For K4TaSbO6 (P3), we look for the strain along [0001] under uniaxial stress at which the mean nearest-neighbour distance comes to 2.2064 Å, within 0.0009 Å. Each run is a calculation with PBE in the unnamed plane-wave code. Calculations are available only at the following settings: -4.5, -3, -1.5 and 0 %.

At -4.5 %, the first calculation gives 2.1874 Å. The value so far is too low. Since stretching a crystal usually moves its atoms apart, the next setting should lie on the side this indicates, so we try -3 %. It gives 2.1932 Å. Taking the last two runs and joining them with a straight line, we expect the target at roughly +0.4 %. The closest available setting, 0 %, gives 2.2061 Å. With this, the target of 2.2064 Å is met within the tolerance, and the search is complete.